Selection of a crystal by volume per atom from crystals of space group R3m

Target: a volume per atom of 24.196 Å³, within 0.600 Å³. Candidates: 13 crystals of space group R3m. Method: PET-OMat-S in UPET, one candidate per run. Candidates, with their mean atomic mass as already known:

| candidate | mean atomic mass (u) |
|---|---|
| ScIn3B3 | 60.3 |
| GaIn4As3P2 | 81.6 |
| Si3Pb5 | 140.0 |
| Ga7Sb6N | 88.0 |
| ZnGaAsS | 60.5 |
| SiPbC2 | 64.8 |
| Ga7Sb2As2P3 | 69.6 |
| Al7As3P4 | 38.4 |
| Cd5Se2S3 | 81.6 |
| ZnAlSbSe | 73.3 |
| NaLiMgMn3O8 | 24.8 |
| BaZrPCl | 73.7 |
| LiFe3Co3Si4 | 42.1 |

Earlier results for crystals of space group R3m show that those with a higher mean atomic mass mostly have a larger volume per atom. This guides the choice of candidates.

The search starts with Si3Pb5, which gives 33.811 Å³. Too high. A crystal with a lower mean atomic mass is chosen, Ga7Sb6N (88.0 u), and gives 27.502 Å³. A straight line through the two latest results gives a mean atomic mass of about 60.8 u. ZnGaAsS comes nearest with 60.5 u, and its result is 22.134 Å³. Fitting a straight line to the last two points places the target near a mean atomic mass of 71.1 u. Ga7Sb2As2P3, with 69.6 u, is nearest among those left and yields 24.182 Å³. The crystal meets the criterion, so no further candidate is needed. Total: four runs.